## Searching crystals that contain lithium for a target band gap

Among 8 crystals that contain lithium, we look for a band gap of 5.273 eV, with a tolerance of 0.100 eV. The band gap is calculated with PBE+D3(BJ) in PySCF 2.15.1, one crystal after another. The structures used here come from an earlier relaxation with PBEsol.

Below, each candidate is shown with its mean atomic mass, which is known beforehand.

```
candidate     structure  mean atomic mass (u)
LiF           rock salt                  13.0
Li2S       antifluorite                  15.3
Li8SeO3           Pm-3m                  15.2
Li2Se      antifluorite                  31.0
Li2O       antifluorite                  10.0
KLiH2S2           P-4m2                  18.7
Li8Se3O           Pm-3m                  25.7
Li4SeS             R-3m                  23.1
```

Earlier results for crystals that contain lithium show that those with a higher mean atomic mass mostly have a smaller band gap. This guides the choice of candidates.

1. First we calculate Li8Se3O and obtain 2.488 eV.
2. We need a higher value, so we choose Li2S with its lower mean atomic mass of 15.3 u. It gives 3.763 eV.
3. The result is below the target. Next is Li2O, with a lower mean atomic mass of 10.0 u, which gives 5.250 eV.

The search ends here, since this crystal is the one sought.